## Thickness of a film with (11-20) faces as a means of setting the band gap of AgHF2 (R-3m)

Using GPAW 26.7.0 at the HSE06@PBE level, we search for the thickness of a film with (11-20) faces at which the band gap of AgHF2 (R-3m) equals 3.940 eV within 0.030 eV. All calculations were performed on structures previously relaxed at the r2SCAN level. Runs could be performed exclusively at 3.7, 5.5, 7.4 and 9.2 Å, and no intermediate settings were considered.

We begin at 5.5 Å, which gives 4.074 eV. Because the value is too high and one run alone does not reveal which way to proceed, a second calculation at 7.4 Å is carried out. It returns 3.949 eV. With this result inside the tolerance, the search is complete after two runs in total.